For MoTe2 (single layer) we set out to find the biaxial strain in its plane at which its ionisation energy reaches 5.059 eV, within 0.007 eV, by calculation with HSE06@PBE in GPAW. The geometries entering these calculations come from an earlier relaxation with PBEsol. Our runs are restricted to 0, +1.2, +2.4 and +3.6 %, which means any answer must come from among these points.

At 0 %, the first calculation returned 4.969 eV.

After the first run, made at an extreme of the range, came out too low, the direction of the search was fixed, and the following run at +2.4 % produced 5.059 eV.

The result matches the target of 5.059 eV within the tolerance, and with two runs made the search was finished.